Biaxial strain in the (010) plane as a control parameter for the band gap of K2HBrO (P2_1/m)

This section determines which biaxial strain in the (010) plane brings the band gap of K2HBrO (P2_1/m) to 3.56 eV within 0.01 eV, using PBEsol in VASP. Calculations are available only at -1.6, -0.8, 0, +0.8 and +1.6 %.

At 0 %, the starting point, the value is 3.59 eV. Since the result is too high and its dependence on the setting is not yet known, a second run follows at -0.8 %. It yields 3.62 eV. A straight line through the previous two results crosses the target at about +0.80 %. Taking the nearest available setting, +0.8 %, yields 3.56 eV. This lies within the tolerance, and the search ends after three runs.